**Solution: picking one of the crystals that contain niobium with a set bulk modulus**

Sought is a crystal among 15 crystals that contain niobium whose bulk modulus lies within 6 GPa of 333 GPa. Calculations use PBEsol in the unnamed code, one candidate after another.

From earlier calculations, the candidates have the volumes per atom shown in the table.

```
candidate      structure  volume per atom (Å³)
Hf2Nb4C3            C2/m                 14.42
Nb5VNi2            P-4m2                 15.34
TiTa8NbMo2           P-1                 17.12
NbNiSi      half-Heusler                 14.75
ZrTiNbN3            Imm2                 10.56
HfTaNb2N4          P-6m2                 10.65
NbMo3N4            P-6m2                 10.01
Nb3AlCu2          P4/mmm                 15.11
NbO2              rutile                 11.65
Nb2Mo2CN3           P3m1                 10.31
TaNbP2              Pmma                 15.72
Ta2NbCN2            P3m1                 10.83
TiTaNbC3            I4mm                 10.66
HfNbC2          I4_1/amd                 11.57
Ta3Nb2N5           P-6m2                 10.64
```

Since earlier results for crystals that contain niobium mostly pair a larger volume per atom with a lower bulk modulus, this trend directs the search.

1. Starting with HfNbC2, the result is 286 GPa.
2. Too low. Next is NbMo3N4, chosen for its smaller volume per atom of 10.01 Å³, and it gives 369 GPa.
3. From the last two results, a linear estimate points to a volume per atom of about 10.69 Å³. Of the remaining crystals, TiTaNbC3, at 10.66 Å³, is nearest. It gives 312 GPa.
4. By a linear estimate from the last two results, the target lies at a volume per atom near 10.42 Å³. Closest among the rest is Nb2Mo2CN3, at 10.31 Å³, which gives 351 GPa.
5. The result lies above the target, so HfTaNb2N4, whose volume per atom is larger at 10.65 Å³, is tried. It gives 329 GPa.

That matches the target of 333 GPa, and the search stops after five runs.